For V2TeI2O (P4mm), where does the density of states near the Fermi level hit 0.73 states/eV per atom, to within 0.01 states/eV per atom, as we vary the pressure? We find out with rev-vdW-DF2 in CP2K 2026.2. We're limited here, because the only settings available for a run are 0, 2, 4 and 8 GPa.

The first run is at 0 GPa, and it comes out at 0.96 states/eV per atom. The first run lay at the limit of the available settings, and its value is too high. Of the settings left, 4 GPa is taken next. The result is 0.73 states/eV per atom. This lands close enough to 0.73 states/eV per atom, so we are done after two runs.